Screening of point defects in crystals that contain chromium for a given maximum gap near the Fermi level

Calculations with PBEsol in the unnamed plane-wave code are made for one candidate at a time to find which of 9 point defects in crystals that contain chromium has a maximum gap near the Fermi level of 0.70 eV to within 0.03 eV. For each candidate, the change in volume per atom from earlier calculations is as follows.

| candidate | crystal structure | defect | change in volume (%) |
|---|---|---|---|
| Li2CrO4 | Cmcm | 25% V | 0.70 |
| CrF2 | P2_1/c | Mn-doped, −1.2% biaxial strain in the (100) plane, cell of 36 atoms | −0.71 |
| Rb3Cr2Cl9 | P6_3/mmc | Se-doped, cell of 28 atoms | 0.42 |
| MgMnCr4Se8 | F-43m | Co-doped, cell of 28 atoms | −1.57 |
| MnCr2O4 | spinel | Ge-doped, cell of 28 atoms | 0.17 |
| NaCrS2 | R-3m | Br-doped, cell of 28 atoms | 2.18 |
| NaLiCr2F8 | Immm | Pb-doped, cell of 36 atoms | 6.35 |
| Sr2CrClO4 | Pbcm | Te-doped, cell of 32 atoms | 1.03 |
| Cr2O3 | R-3c | Cl-doped, cell of 40 atoms | 2.70 |

Earlier results for point defects in crystals that contain chromium show that those with a larger change in volume per atom mostly have a larger maximum gap near the Fermi level. This guides the choice of candidates.

The search begins with Se-doped Rb3Cr2Cl9, for which the result is 1.05 eV. Too high. Moving to a smaller change in volume per atom, Mn-doped CrF2 (−0.71 %) is calculated and yields 0.69 eV. The search ends here with this crystal. Total: two runs.